For SrSnO3 (I4/mcm), the mean nearest-neighbour distance depends on biaxial strain in the (100) plane. Which value gives 2.190 Å, within 0.003 Å? SevenNet-l3i5 calculations in SevenNet 0.13.0 decide. For this search, the available settings are -3, -1.5, 0, +1.5 and +3 %. Values in between cannot be calculated.

The first run, at -1.5 %, gives 2.169 Å. Here the result is too low. It is known that stretching a crystal usually moves its atoms apart. Following this, we try 0 %. It yields 2.189 Å. That is close enough to 2.190 Å. The search stops after two runs.